Among 13 crystals that contain lithium, one with a minimum direct gap of 5.67 eV ± 0.20 eV is to be found. r2SCAN+D3(BJ) calculations in VASP 6.6.1 are made for one candidate at a time. For each candidate, the mean atomic mass is known beforehand. These values are listed here.

| candidate | structure | mean atomic mass (u) |
|---|---|---|
| LiGeBS4 | I-4 | 31.23 |
| LiC2N3 | Cmcm | 12.16 |
| LiGeBO4 | I-4 | 22.05 |
| LiAuCl2 | R-3m | 68.70 |
| Li2S | P6_3/mmc | 15.31 |
| LiAgCl2 | R-3m | 46.43 |
| LiGeBSe4 | I-4 | 58.04 |
| LiH3CO3 | Pna2_1 | 8.75 |
| Li2Bi2SO3 | Imm2 | 63.99 |
| LiZnP | half-Heusler | 34.43 |
| Li2C2SN2O | Pm | 14.25 |
| LiCl | rock salt | 21.20 |
| Li2MgZnF6 | P4/mmm | 21.76 |

For crystals that contain lithium, earlier results indicate that the minimum direct gap is mostly smaller when the mean atomic mass is higher. This trend was applied when selecting candidates.

1. LiCl is calculated first, and its minimum direct gap comes out as 7.69 eV.
2. Too high a value is found, so the search moves to a higher mean atomic mass. For LiAgCl2, with 46.43 u, 3.64 eV is obtained.
3. The linear estimate from the last two results is a mean atomic mass of about 33.78 u. The remaining candidate nearest to that is LiZnP, at 34.43 u, and it gave 2.34 eV.
4. The rule of thumb is not followed by LiZnP, whose result lies further from the target. Other factors than the mean atomic mass must play a part, and the search is continued. With the result below the target, Li2MgZnF6 is calculated next, as its mean atomic mass of 21.76 u is lower. This yields 6.31 eV.
5. Following a straight line through the last two results, a mean atomic mass of about 23.80 u should fit. LiGeBO4, with 22.05 u, is the nearest remaining and gives 5.67 eV.

The target of 5.67 eV is met within the tolerance, so this crystal is the one that was looked for.